This search looks among 12 crystals that contain magnesium for one with an effective hole mass of 0.451 mₑ, within 0.040 mₑ. Candidates are calculated one by one with r2SCAN in VASP 6.6.1. All structures come from an earlier relaxation with PBEsol. Earlier calculations report the band gap for all candidates. The values are collected in the following table.

| candidate | band gap (eV) |
|---|---|
| MgZnCd2Se4 (Pm) | 1.71 |
| Mg5TeS4 (I-4m2) | 2.24 |
| MgCd2Se2S (Cmc2_1) | 2.02 |
| MgSc2O4 (R3m) | 3.39 |
| Mg2SiSnO6 (R3) | 4.27 |
| MgPb2Se2S (Cmc2_1) | 1.32 |
| CaMg2BiAs (P3m1) | 1.11 |
| MgZnAl4O8 (F-43m) | 5.22 |
| NaMgHBr2 (Pmmm) | 4.43 |
| Mg5ZnSe6 (Cmmm) | 1.17 |
| Mg4TeSe3 (P3m1) | 2.33 |
| MgZn3Cd4Te8 (I-4m2) | 1.54 |

Among crystals that contain magnesium, a larger band gap mostly goes with a larger effective hole mass. This follows from earlier results and guides the search.

MgPb2Se2S is the first candidate. It gives 0.232 mₑ.

This is under the target. Next is MgCd2Se2S, with a larger band gap of 2.02 eV. The result is 0.475 mₑ.

The result is close enough to the target of 0.451 mₑ. This crystal is the answer, found after two runs.